To determine the biaxial strain in the (10-10) plane that gives LiNbO3 (R3c) a band gap of 3.321 eV (within 0.007 eV), I performed calculations with PBEsol in VASP. Calculations are available only at the following settings: 0, +0.8, +1.6 and +2.4 %.

A first calculation at 0 % yields 3.468 eV. I began at one end of the range of settings, and the result there was too high. All remaining candidates lie on the opposite side, so the second run uses +0.8 %. It gives 3.414 eV.

Drawing a straight line through the two most recent points, I expect the target at about +2.18 %. The nearest setting I can use is +2.4 %, giving 3.323 eV. This lies within the tolerance of the target, so I end the search here, after three runs.